The task is to find the biaxial strain in the (11-20) plane at which CoGe (R-3m) has a density of 8.438 g/cm³, to within 0.007 g/cm³. The calculations use PET-OMat-S in UPET. Our choice is restricted to -0.5, 0, +0.5 and +1 %, because these are the only settings at which a run can be done.

We begin with 0 %, which gives 8.487 g/cm³. At this point the value is too high. Recall that stretching a crystal usually lowers its density. Following this, we move to +0.5 %, which gives 8.459 g/cm³.

From the last two runs, a straight line suggests +0.87 %. We take the nearest available setting, +1 %, and obtain 8.426 g/cm³. The target of 8.438 g/cm³ falls between the results for +0.5 % and +1 %, but both miss it by more than the tolerance. Of the two, +1 % is closer, giving 8.426 g/cm³. Interpolating linearly between them, we would reach 8.438 g/cm³ at about +0.82 %.